At what strain along [11-20] under uniaxial stress does Os (hcp) arrive at a density of 22.240 g/cm³, give or take 0.020 g/cm³? The search below answers this with PET-OMat-S calculations in UPET. Runs are available at -2, -1, 0, +1 and +2 % and at no other settings.

A first calculation at 0 % yields 21.998 g/cm³. It is known that stretching a crystal usually lowers its density. Since the value found so far is too low, the search shifts accordingly to -2 %, where the result is 22.237 g/cm³. That falls inside the tolerance, which brings the search to a close.